Finding a crystal with a given band gap among crystals of three elements

To find which of 13 crystals of three elements reaches a band gap of 0.440 eV within 0.100 eV, candidates are calculated in turn with rVV10 in Quantum ESPRESSO. The geometries of the crystals come from an earlier relaxation with PBE.

The mean atomic mass of each candidate is known beforehand and appears in the table below.

```
candidate  structure  mean atomic mass (u)
MgZrN2          R-3m                 35.89
Al5GaN6           Cm                 24.06
Ge2SiN4       P2_1/m                 32.77
Zr2CN           R-3m                 52.12
Al5BN6            P1                 19.15
Rb2Pd3Te4       Fddd                111.18
GaIn3N4         Pmm2                 58.78
NiPdSi         P-62m                 64.40
AlIn3N4        Pm-3m                 53.43
GaIn3Se6          R3                 88.80
GaAl3N4         Pmm2                 25.84
Sc3In2N5      I4/mmm                 43.45
Sc2InN3         Immm                 41.13
```

Among crystals of three elements, a higher mean atomic mass has mostly gone together with a smaller band gap in earlier results, and the search uses this as a guide.

The first calculation, for MgZrN2, yields a band gap of 1.110 eV. The value is above the target. The next candidate therefore has a higher mean atomic mass: Zr2CN, at 52.12 u, gives 0.000 eV. A straight line through the last two results puts the target at a mean atomic mass of about 45.69 u. Of the candidates left, Sc3In2N5 (43.45 u) comes nearest, and it gave 0.521 eV. The result falls within the tolerance, so this crystal is the one sought, found after three runs.